Using PET-OMat-S+D3(BJ) in UPET 0.3.1, we calculate the volume per atom of 13 crystals of space group R3m that contain phosphorus one at a time until one reaches 30.72 Å³, within 0.60 Å³. The table lists the mean atomic mass of each candidate, which we already know.

| candidate | mean atomic mass (u) |
|---|---|
| LuTlPI | 134.31 |
| In5SbP4 | 81.98 |
| Zn2PBr | 60.41 |
| Al5As2P3 | 37.77 |
| Ti2GaNi2P | 52.30 |
| Al2AsP | 39.96 |
| In4AsP3 | 78.39 |
| Al4As3P | 45.46 |
| Ga2In2AsP3 | 67.12 |
| Mg2PCl | 28.76 |
| B4AsP3 | 26.39 |
| AlIn3Sb3P | 95.96 |
| Ga3P3H2 | 38.01 |

Earlier results for crystals of space group R3m that contain phosphorus show that those with a higher mean atomic mass mostly have a larger volume per atom. We use this to guide the choice. First we calculate B4AsP3, which gives a volume per atom of 11.94 Å³. Too low. A higher mean atomic mass should help, so we try LuTlPI (134.31 u) and get 30.22 Å³. This crystal meets the requirement, and we end the search.